Which strain along [0001] under uniaxial stress gives AlInO3 (P6_3/mmc) a uniaxial stress of -1.17 GPa, to within 0.20 GPa? PBEsol runs in the unnamed plane-wave code settle this. Runs are possible only at the following settings: -1, -0.5, +0.5 and +1 %.

First run: +1 %, giving 2.32 GPa.

-0.5 % is chosen next, because the value is too high and more stretching needs more tensile stress. It gives -1.16 GPa. This matches the target of -1.17 GPa within the tolerance, so the search ends after two runs.